Runs with rev-vdW-DF2 in VASP 6.6.1 are used to pin down the biaxial strain in the (10-10) plane at which the volume per atom of GaS (R-3m) equals 21.086 Å³, to within 0.070 Å³. Runs can only be done at -2, -1, 0, +1 and +2 %. Nothing in between is available.

At 0 % the calculation returns 21.843 Å³.

-1 % was chosen next because stretching a crystal usually gives it more volume and the last value was too high. It comes out at 21.488 Å³.

By a linear estimate the target sits at about -2.1 %, so the next run is at the nearest available setting, -2 %. Result: 21.134 Å³.

Inside the tolerance, so no further runs are needed. Three runs in all.